Target density in crystals that contain selenium

The question is which of 16 crystals that contain selenium reaches a density of 4.9 g/cm³, with a tolerance of 0.2 g/cm³. Candidates are calculated individually with PBE+D3(BJ) in GPAW 26.7.0. The mean atomic mass is already known for every candidate and is listed below.

```
candidate,structure,mean atomic mass (u)
HfSn2Se4S2,Cm,88.43
Ta2W2Te3Se5,P3m1,125.60
ReSnSe2S2,P3m1,87.83
Sn4Se5S3,Pm,80.49
ZrSn3Se4S4,P3m1,74.29
In4SeS3,P-6m2,79.30
V2Mo2Se3S5,P3m1,57.58
WSnSeS3,P3m1,79.62
PtReSeS3,P3m1,92.74
TaNbSe2S2,C2/m,82.65
SeO2,Pmc2_1,36.99
GaInSeS,Pm,73.89
Sb2TeSe,P3m1,112.52
Re4Se5S3,P3m1,102.99
Pt3SeS5,R3,91.61
ZrHf3Se8,P2/m,104.87
```

In earlier results for crystals that contain selenium, the mean atomic mass and the density mostly rise together: a higher mean atomic mass comes with a higher density. This is used to select candidates.

1. The first candidate is HfSn2Se4S2, with a density of 6.0 g/cm³.
2. To bring the value down, ZrSn3Se4S4 is calculated next, with a lower mean atomic mass of 74.29 u. It yields 5.2 g/cm³.
3. Joining the two most recent results by a straight line indicates a mean atomic mass of about 68.99 u. Among those left, GaInSeS (73.89 u) lies nearest and gives 4.9 g/cm³.

This crystal meets the target, which ends the search.